Which of the crystals that contain niobium comes closest to the wanted density

The search concerns 17 crystals that contain niobium. The aim is to find one with a density of 8.48 g/cm³ ± 0.20 g/cm³, calculating the candidates one at a time with PBEsol in VASP. The candidates and their known mean atomic masses are listed here.

```
candidate	structure	mean atomic mass (u)
Sc2TaNbRu4	P4/nmm	96.01
TaNbSi4	Amm2	64.37
Nb3Ga	Pm-3n	87.11
NbAlN2	P3m1	36.98
HfNb2VC4	R3m	57.91
Ti3Nb5N8	P2/m	45.01
Nb3CN2	C2/m	53.12
K2Li8TaNbO10	P1	25.80
TaNb3O8	P2/m	48.97
Nb2Fe2SbAs	P-4m2	82.36
NbRu2	cubic Laves	98.35
Nb3VSe6	P6_322	80.35
NbInNi2	P4/mmm	81.28
NbMoN2	P4/mmm	54.22
LaNb2AgO7	I-4m2	49.51
Nb3Cr3Si2	R32	61.36
ZrNbN2	Pmm2	53.04
```

Previous results for crystals that contain niobium relate the two properties. Those with a higher mean atomic mass mostly have a higher density, and this directs the choice. The first candidate is ZrNbN2. Its density comes out as 7.78 g/cm³. A value below the target calls for a higher mean atomic mass. The choice is Nb3Cr3Si2, whose mean atomic mass is 61.36 u, and its result is 7.43 g/cm³. The result for Nb3Cr3Si2 moved away from the target, against the rule of thumb. The mean atomic mass is evidently not all that counts. The search continues. Since the value is too low, the search moves to a higher mean atomic mass. Nb3VSe6, with 80.35 u, gives 6.89 g/cm³. The rule of thumb fails for Nb3VSe6, whose result moved away from the target. The mean atomic mass is therefore only a partial guide, and the search continues. Since the value is too low, the search moves to a higher mean atomic mass. NbRu2, with 98.35 u, gives 10.78 g/cm³. A linear estimate places the target at a mean atomic mass of about 87.71 u. Among those not yet calculated, Nb3Ga comes closest with 87.11 u. It yields 8.63 g/cm³. The result matches the target of 8.48 g/cm³ within the tolerance. This crystal is the one looked for.